For MnSbS3 (R-3), the biaxial strain in the (0001) plane is varied until the maximum atomic spin moment lies within 0.01 μB of 2.57 μB. The maximum atomic spin moment at each setting is calculated with rVV10 in VASP 6.6.1. Runs are available only at -2.4, -1.6, -0.8 and 0 %.

We begin at 0 % and obtain 2.64 μB. The first result, obtained at the outermost setting, exceeds the target. All remaining settings therefore lie in one direction, and the next run, with −0.8 %, gives 2.61 μB.

A linear estimate from the last two runs puts the target near −1.87 %. The closest setting available is −1.6 %, and it yields 2.57 μB. This meets the target of 2.57 μB within the allowed deviation. No further runs are needed.